To find a crystal with a band gap of 2.160 eV, within 0.090 eV, among 9 crystals that contain indium, we calculate the band gap of the candidates one by one, with PBEsol in the unnamed code.

For every candidate we already have the mean atomic mass, and the table gives it.

| candidate | mean atomic mass (u) |
|---|---|
| Al2GaInS6 (Cm) | 43 |
| AlIn5Sb6 (P3m1) | 111 |
| Ba2TaInO6 (P4/mmm) | 67 |
| In2CuPd3Sn2 (Pmm2) | 106 |
| AlIn3B2Sb6 (C222) | 94 |
| In2SiGeO7 (Cm) | 40 |
| Al3InAsP3 (Pmm2) | 45 |
| In3Au2Sn (R-3m) | 143 |
| Ga3InO6 (R3) | 42 |

Earlier results for crystals that contain indium show that those with a higher mean atomic mass mostly have a smaller band gap, and this guides the choice. We start with Al2GaInS6, which gives 0.985 eV. The result falls short of the target. Next comes In2SiGeO7, with a lower mean atomic mass of 40 u, and it gives 2.467 eV. Too high. The next candidate, Ga3InO6, has a higher mean atomic mass of 42 u and gives 2.125 eV. This is the crystal we were looking for, and the search ends here.